At what strain along [100] under uniaxial stress does the density of Zn2Hg2TeSe3 (Pm) reach 7.00 g/cm³, to within 0.01 g/cm³? This is answered with a series of PET-OMAD-S calculations in UPET. Runs are possible at -2.4, -1.2, 0, +1.2 and +2.4 % and at no other setting.

A first calculation at 0 % returns 6.93 g/cm³. At this point the result is too low. It is known that stretching a crystal usually lowers its density, so the search moves to -2.4 %, obtaining 7.00 g/cm³. The result is close enough to 7.00 g/cm³, and the search stops here after two runs.